At what biaxial strain in the (0001) plane does Te (P3_121) reach a density of 6.70 g/cm³, within 0.01 g/cm³? I addressed this with a series of PBE+D3(BJ) calculations in Quantum ESPRESSO. Calculations can be carried out only at the following settings: -2.4, -1.6, -0.8 and 0 %.

The first run, at 0 %, gave 6.63 g/cm³. The value obtained so far was too low. Since stretching a crystal usually lowers its density, I chose −1.6 % as the next setting, which gave 6.77 g/cm³. The last two runs, joined by a straight line, point to about −0.80 %. At −0.8 %, the closest available setting, I obtained 6.70 g/cm³. With this value inside the tolerance, I stopped the search after three runs in total.